**Matching a wanted minimum direct gap within a set of crystals of three elements**

Which of these 9 crystals of three elements has a minimum direct gap of 4.20 eV, within 0.10 eV? To find out, we calculate the minimum direct gap candidate by candidate, with G0W0@LDA in ABINIT. We take the crystal structures as relaxed earlier with PBE+D3(BJ). We already know the mean atomic mass of each crystal, and the table gives these values.

```
candidate       mean atomic mass (u)
MgH2O2 (P-3m1)                    12
BiIO (P4/nmm)                    117
HfSeS (P3m1)                      97
AlCuF4 (Cmmm)                     28
Mo2TeS3 (P3m1)                    69
W2Te3Se (P3m1)                   138
Zr2SeS3 (P3m1)                    60
Sn2Se3S (Pm)                      84
MgHgI4 (P-4m2)                   122
```

For crystals of three elements, earlier results suggest a simple trend: the mean atomic mass and the minimum direct gap tend to move in opposite directions, so a higher mean atomic mass mostly means a smaller minimum direct gap. We let this trend guide the search.

Our starting candidate is Zr2SeS3. Its minimum direct gap turns out to be 1.65 eV. Since the value is too low, the next candidate should have a lower mean atomic mass. We take MgH2O2, with 12 u, which gives 7.61 eV. A linear estimate gives a mean atomic mass of about 39 u. Among the remaining candidates, AlCuF4 comes closest at 28 u. It gives 3.51 eV. At this point the search has found no crystal that fits. The wanted mean atomic mass should lie between 12 u and 28 u, as the results and the guiding rule indicate, and no candidate left to try lies in that range. Across three runs, the closest value was 3.51 eV, for AlCuF4.